Adjusting share of Te replaced by Se to reach a target lattice parameter c in AlAgTe2 (I-42d)

The aim is to find the share of Te replaced by Se at which the lattice parameter c of AlAgTe2 (I-42d) reaches 10.9665 Å, within 0.0600 Å, using HSE06 calculations in VASP. The available settings are 0, 50, 75 and 100 %, and runs at settings in between are not possible.

At 50 %, the first result is 11.4720 Å.

As the value is above the target and the direction is not yet known, a run at 100 % follows. The result is 10.9687 Å. Being within the tolerance, this result concludes the search.